Using PBEsol in VASP, candidates from 10 crystals of space group Pmm2 are calculated in turn to find a formation energy of -1.4152 eV/atom, within 0.0300 eV/atom.

Each candidate is listed with its mean atomic mass, which is already known.

| candidate | mean atomic mass (u) |
|---|---|
| In3Ag5Sn4 | 113.22 |
| TiNbAl2Co4 | 53.81 |
| Cd3HgSe2S2 | 94.99 |
| AlCu4Ag3 | 75.60 |
| KNaNb2Se6 | 72.17 |
| AlGaInSb3 | 96.13 |
| CoNiIrRuSi8 | 52.97 |
| ErZrHf2 | 153.87 |
| MnFeNi6 | 57.87 |
| Ti3V2MoN6 | 35.46 |

The choice follows earlier results for crystals of space group Pmm2: those with a higher mean atomic mass mostly have a higher formation energy as well.

First candidate: CoNiIrRuSi8, with a formation energy of -0.4958 eV/atom. That is too high, so the next candidate should have a lower mean atomic mass: Ti3V2MoN6, with 35.46 u, which gives -1.4272 eV/atom. That matches the target of -1.4152 eV/atom within the tolerance. Search done after two runs.